**Density as a selection criterion for crystals that contain tungsten**

Which of 12 crystals that contain tungsten has a density of 8.24 g/cm³, within 0.10 g/cm³? The density is calculated for one candidate at a time with PBE+D3(BJ) in GPAW.

For all candidates the mean atomic mass is available in advance:

```
candidate         mean atomic mass (u)
Ti2W2Se5S3 (Pm)                   79.5
VW3Se4S4 (P-6m2)                  87.2
TaWSn2S8 (P3m1)                   71.6
W2TeS3 (Pmc2_1)                   98.6
WMoTe2Se2 (P3m1)                 115.5
WMo3Se8 (Pmm2)                    92.0
WSi2 (I4/mmm)                     80.0
WMo2Se3S3 (Cm)                    78.8
Cu2WSe2S2 (Fmm2)                  76.1
W2SeS3 (P-6m2)                    90.5
ZrW2S6 (P3m1)                     72.4
WMo3S8 (Imm2)                     60.7
```

Within crystals that contain tungsten, earlier work shows that a higher density is mostly found together with a higher mean atomic mass, and candidates are chosen accordingly. The first calculation, for Ti2W2Se5S3, yields 6.81 g/cm³. The value lies below the target, so W2TeS3, whose mean atomic mass of 98.6 u is higher, is calculated next, giving 8.54 g/cm³. From the last two results, a linear estimate suggests a mean atomic mass of about 95.3 u. The remaining candidate nearest to this is WMo3Se8 (92.0 u), giving 7.75 g/cm³. The search ended without a match. On the results so far and the rule that guided the search, the wanted crystal should have a mean atomic mass between 92.0 u and 98.6 u, but none of the untried candidates falls within that range. The closest result was that of W2TeS3, at 8.54 g/cm³.